Calculations with PBEsol in GPAW 26.7.0 were performed for one candidate at a time, to identify which of 13 crystals that contain carbon has a density of 3.1 g/cm³ within 0.5 g/cm³.

The candidates and their known values of mean atomic mass are given in the table below.

```
candidate	structure	mean atomic mass (u)
Hf2C	R-3m	123
CO2	P2_13	15
Ta4WC5	C2/m	97
TiV2C	Cmcm	40
NbVC	I-4m2	52
HfTa2W2C5	C2/m	97
TaVC2	R3m	64
Cr3Al2WC2	P3m1	52
Sn3C5	P-43m	52
NbSi5Ge3C3	P3m1	41
Mg4GeC	P4/mmm	30
GeSn6C5	R3	70
CdCO3	R-3c	34
```

The choice of candidates relied on earlier results for crystals that contain carbon, in which the density is mostly higher where the mean atomic mass is higher.

For NbVC, the first candidate, the calculated density is 6.8 g/cm³. Too high. Moving to a lower mean atomic mass, the next candidate is Mg4GeC (30 u), which yields 2.9 g/cm³. The result matches the target of 3.1 g/cm³ within the tolerance, so this is the crystal sought.